PBEsol calculations in VASP, done one candidate at a time, are used to find which of 13 crystals of space group R3 has a formation energy within 0.0900 eV/atom of −2.3239 eV/atom.

From earlier calculations we already know the mean nearest-neighbour distance of every candidate, as the following table shows.

```
candidate     mean nearest-neighbour distance (Å)
NbMn2FeO6                                  1.9710
Li7VO6                                     1.8860
Ti2GaCuS6                                  2.3590
TiMn2BiO6                                  1.9831
Al3BiO6                                    1.9258
LaScTiBiO6                                 2.0764
LiNb2HO6                                   1.7391
FeCo6RuSi8                                 2.2879
ZrCdAu6Se3S3                               2.4371
LiTaNbAgO6                                 1.9790
Ni3SeS                                     2.2552
Sc2SnPbO6                                  2.0978
Sn3TeSe3S2                                 2.6625
```

For crystals of space group R3, earlier results suggest that the formation energy is mostly higher where the mean nearest-neighbour distance is larger. We use this as a guide.

We start with Ni3SeS, which gives −0.3885 eV/atom. The result lies above the target, so we pick LiNb2HO6, whose mean nearest-neighbour distance of 1.7391 Å is smaller. Its result is −2.2962 eV/atom. The result is within the tolerance, so this is the crystal we were looking for.